Tuning the lattice thermal conductivity at 300 K of Mg2GeO4 (spinel) by pressure

Target: a lattice thermal conductivity at 300 K of 47.2 W/(m K) for Mg2GeO4 (spinel), within 0.7 W/(m K). The setting varied is pressure, and the lattice thermal conductivity at 300 K is calculated with PBEsol using VASP. Runs are available only at 0, 3, 6 and 9 GPa.

The first run, at 0 GPa, gives 32.3 W/(m K). Too low at the extreme setting means every candidate left lies on one side of it. The next run uses 3 GPa and returns 37.5 W/(m K). From the last two points, a linear estimate places the target at about 8.6 GPa. The run at 9 GPa, the closest setting, returns 47.2 W/(m K). That is within tolerance of the target, so the search stops here.